The pressure that gives AlInCdO4 (R3m) a chosen mean nearest-neighbour distance

For AlInCdO4 (R3m), the aim is to locate the pressure at which the mean nearest-neighbour distance equals 1.947 Å within 0.002 Å. The runs below were done with PET-MAD-S 1.6 in UPET. For this question the available runs cover 0, 5, 10 and 15 GPa only.

A first calculation at 0 GPa returns 1.995 Å. The value so far is too high, and since pressure usually brings the atoms closer together, the next setting to try is 5 GPa, which gives 1.978 Å.

Taking a straight line through the previous two runs, the target falls at about 14.1 GPa, and the closest setting that can be used, 15 GPa, produces 1.946 Å. This result lies within the tolerance, and the search ends.